The task in this entry is to find, among 12 crystals of space group P-6m2 that contain phosphorus, one whose volume per atom is 27.537 Å³ within 0.800 Å³. Each candidate is calculated separately with PBEsol in VASP. Each candidate's mean atomic mass is given below. These values are known before the search starts.

```json
[
  {"candidate": "Zn3AsP", "mean atomic mass (u)": 60.4},
  {"candidate": "K2Be2AsP", "mean atomic mass (u)": 33.7},
  {"candidate": "Zn3BiAs2P", "mean atomic mass (u)": 83.7},
  {"candidate": "Cs2HfPCl", "mean atomic mass (u)": 102.1},
  {"candidate": "Cs2TiPCl", "mean atomic mass (u)": 76.0},
  {"candidate": "La2Be3P4", "mean atomic mass (u)": 47.6},
  {"candidate": "CrMoP2", "mean atomic mass (u)": 52.5},
  {"candidate": "Y4P2O3", "mean atomic mass (u)": 51.7},
  {"candidate": "Rb4PCl", "mean atomic mass (u)": 68.0},
  {"candidate": "Y2TlP3", "mean atomic mass (u)": 79.2},
  {"candidate": "CsZnP", "mean atomic mass (u)": 76.4},
  {"candidate": "Cs2ZrPCl", "mean atomic mass (u)": 84.7}
]
```

Among crystals of space group P-6m2 that contain phosphorus, a higher mean atomic mass has mostly gone with a larger volume per atom in earlier results. I let this guide which candidate to try.

For Y4P2O3, the first candidate, the result is 17.769 Å³. The value falls short of the target. Next comes CsZnP, with a higher mean atomic mass of 76.4 u, and it gives 27.331 Å³. This crystal meets the target of 27.537 Å³, so the search ends here.